A screen of crystals of space group I-4 that contain selenium for a target formation energy

The search covers 10 crystals of space group I-4 that contain selenium. Its aim is a formation energy of -0.1757 eV/atom, within 0.0200 eV/atom. Each step is one calculation with SevenNet-0 in SevenNet 0.13.0.

Earlier calculations give the volume per atom of each candidate. The table lists these values.

```
candidate   volume per atom (Å³)
ZnAlGaSe4                  25.02
MgAlGaSe4                  26.13
GaInAg2Se4                 27.40
MgGa2Se4                   26.21
Ga4Ge2SeS                  23.67
AlGaCdSe4                  26.91
ZnAl2Se4                   24.98
TlCu2BSe4                  21.71
Ga2CuAgSe4                 24.18
Cu2ZnSnSe4                 23.92
```

For crystals of space group I-4 that contain selenium, the volume per atom and the formation energy tend to move in opposite directions. A larger volume per atom usually means a lower formation energy. The search uses this pattern. The first candidate is ZnAl2Se4. Its formation energy comes out as -0.8538 eV/atom. The target is higher. Hence Ga4Ge2SeS is tried, whose volume per atom is smaller at 23.67 Å³. Its value is -0.3036 eV/atom. A result that is too low calls for a smaller volume per atom. The candidate TlCu2BSe4 has 21.71 Å³. It yields -0.1659 eV/atom. With this result the search is complete after three runs. This crystal is the answer.